Calculations with PBE, performed with VASP, are used to establish at which thickness of a film with (001) faces the density of states near the Fermi level of NbGe2 (I4/mmm) comes to 0.34 states/eV per atom within 0.01 states/eV per atom. All calculations were performed on structures that had been relaxed with PBEsol beforehand. The settings open to calculation are restricted to 4.2, 8.5, 12.7 and 17 Å.

The first run, at 8.5 Å, gives 0.39 states/eV per atom. The result lies above the target, and one run does not indicate the direction of change. A second run is therefore made at 4.2 Å, giving 0.69 states/eV per atom. The change was in the wrong sense, and the setting is therefore moved to the other side, to 12.7 Å, where 0.34 states/eV per atom is obtained. Since this falls within the tolerance, the search is complete, three runs having been made.